### Matching a target electron affinity within films that contain tellurium

The question is which of 14 films that contain tellurium has an electron affinity of 4.23 eV, within 0.05 eV. The electron affinity is calculated with PBE in Quantum ESPRESSO, one candidate at a time. The table below lists the band gap for each candidate, taken from earlier calculations.

| candidate | crystal structure | film | band gap (eV) |
|---|---|---|---|
| ZnTe(11-20) | wurtzite | 4.4 Å | 2.68 |
| Ge2TeS(010) | Cm | 6.1 Å | 0.82 |
| ZnCd3Te2Se2(010) | Cm | 4.4 Å | 1.99 |
| Cd5Te2Se2S(11-20) | R3m | 4.5 Å | 1.93 |
| Cd5Te3Se2(010) | Cm | 9.1 Å | 1.33 |
| HfSiTe4(110) | Cmc2_1 | 7.6 Å | 0.45 |
| ZnCd2Te3(11-20) | P3m1 | 9.1 Å | 1.45 |
| CdTe(110) | zinc blende | 9.3 Å | 1.36 |
| La2TeO2(101) | I4/mmm | 7.9 Å | 1.62 |
| AlCuTe2(11-20) | R-3m | 8.0 Å | 1.87 |
| Zn5TeSe4(100) | I-4m2 | 8.3 Å | 1.54 |
| MgCd4Te5(100) | Imm2 | 9.3 Å | 1.57 |
| B2Te5(100) | I4/m | 8.0 Å | 0.86 |
| Hg5Te2Se2S(11-20) | R3m | 6.8 Å | 0.68 |

The choice is guided by earlier results for films that contain tellurium, in which the electron affinity mostly falls as the band gap rises.

The calculation for La2TeO2(101), the first candidate, yields an electron affinity of 1.19 eV.

As the result is too low, the search moves to a smaller band gap and takes HfSiTe4(110) (0.45 eV), which comes out at 4.26 eV.

This result lies within the tolerance, and the crystal is the one sought.